We looked for the pressure at which C (diamond) has a density of 3.506 g/cm³, to within 0.004 g/cm³, using WC in SIESTA. Only the settings 0, 3, 6, 9 and 12 GPa were available for the runs.

A first run was made at 0 GPa and gave 3.473 g/cm³.

Because pressure raises the density and the last result was too low, the next setting followed directly: 6 GPa. Its run gave 3.518 g/cm³.

A linear estimate from the last two runs gave about 4.4 GPa. At 3 GPa, the nearest available setting, the result was 3.496 g/cm³.

Neither 3 GPa nor 6 GPa gave a result within the tolerance, although 3.506 g/cm³ lay between their results and no setting exists between them. The nearer one was 3 GPa, at 3.496 g/cm³. Interpolating linearly gave roughly 4.4 GPa for the target.